Among 9 films that contain silicon, we look for one whose work function lies within 0.020 eV of 4.838 eV. The calculations use VASP at the PBEsol level, one candidate at a time.

Each candidate's mean nearest-neighbour distance has already been calculated. The values are summarised in the table below.

```
candidate	crystal structure	film	mean nearest-neighbour distance (Å)
Pd2SiGe(100)	P2_1	14.8 Å	2.47
TiMoSi3Ge(100)	C2	6.2 Å	2.53
HfCoNiSi2(010)	C2/m	3.7 Å	2.28
CoNi2Si6(001)	Immm	5.7 Å	2.30
Si4GeC(010)	Imm2	5.5 Å	2.11
CaPd2Si2(100)	I4/mmm	4.2 Å	2.49
CoCuSi2(010)	Pmn2_1	10.3 Å	2.29
Fe3NiSi4(001)	–	9 Å, Ni at the surface	2.28
WMo2Si6(001)	C222	19.8 Å	2.52
```

The choice of candidate is guided by earlier results for films that contain silicon: in these, the mean nearest-neighbour distance and work function mostly move in opposite directions, so a larger mean nearest-neighbour distance points to a smaller work function. The first candidate is Fe3NiSi4(001), with a calculated work function of 4.707 eV. The last result is short of the target, so the search moves to Si4GeC(010), which has a smaller mean nearest-neighbour distance (2.11 Å). It returns 4.841 eV. The value is close enough to 4.838 eV, so this is the crystal required.